# Locating a chosen shear modulus among crystals of space group Pm-3m that contain fluorine

Among 10 crystals of space group Pm-3m that contain fluorine, we look for one whose shear modulus comes to 6.09 GPa, allowing 0.40 GPa. The shear modulus is obtained with PBEsol in VASP 6.6.1, candidate by candidate.

Earlier calculations give the formation energy of each candidate, as listed in the following table.

\begin{tabular}{lr}
\hline
candidate & formation energy (eV/atom) \\
\hline
Rb4Br3F & -1.9722 \\
CsRb3F4 & -2.6652 \\
Cs4HF3 & -2.0522 \\
K4BrF3 & -2.3439 \\
CsLi3F4 & -2.3120 \\
CsNa3F4 & -2.4662 \\
CsK3F4 & -2.6669 \\
Rb4I3F & -1.7613 \\
Na4Br3F & -1.8111 \\
Cs4Cl3F & -2.1200 \\
\hline
\end{tabular}

Previous results for crystals of space group Pm-3m that contain fluorine indicate that a higher formation energy mostly comes with a lower shear modulus. Candidates are chosen with this in mind.

For CsK3F4, the first candidate, the calculation gives 14.91 GPa. Being too high, the value points to a higher formation energy. Accordingly, Rb4Br3F (−1.9722 eV/atom) is calculated next, giving 7.73 GPa. Fitting a straight line to the last two results gives about −1.8135 eV/atom as the formation energy for the target. With −1.8111 eV/atom, Na4Br3F is the nearest candidate left, and it comes out at 13.57 GPa. The result for Na4Br3F moved away from the target, against the rule of thumb, so the formation energy is evidently not all that counts. The search therefore continues. With the last value too high, Rb4I3F is taken next, as its formation energy (−1.7613 eV/atom) is higher. The calculation yields 5.98 GPa. Here the target of 6.09 GPa is met, and the crystal in question has been found after four runs.